This section searches 14 crystals of space group P4/mmm for a density of 9.270 g/cm³, with a tolerance of 0.400 g/cm³. The calculations use PET-OMat-S in UPET and proceed candidate by candidate. The mean atomic mass of every candidate is already known. The table lists it.

| candidate | mean atomic mass (u) |
|---|---|
| Lu6AlGaC2 | 117.1 |
| LuGa5Co | 83.2 |
| Ga2Co | 66.1 |
| CsNaF2 | 48.5 |
| IrRuSi4 | 67.6 |
| Mn3Zn2In | 68.4 |
| MnGa2Ir | 96.7 |
| Mg2CdPI2Cl | 68.7 |
| Al3Cu2Rh | 51.8 |
| TaCo2Rh | 100.4 |
| La2CuPd | 111.9 |
| FeNi3Pt2 | 103.7 |
| Ti4CN3 | 30.7 |
| TiH2O | 16.5 |

Earlier results for crystals of space group P4/mmm show that those with a higher mean atomic mass mostly have a higher density. This trend guides the choice of the next candidate.

A first calculation for La2CuPd gives a density of 7.529 g/cm³. The value lies below the target. A higher mean atomic mass is called for, and Lu6AlGaC2, at 117.1 u, gives 9.190 g/cm³. This lies within the tolerance. This crystal is the one that was sought.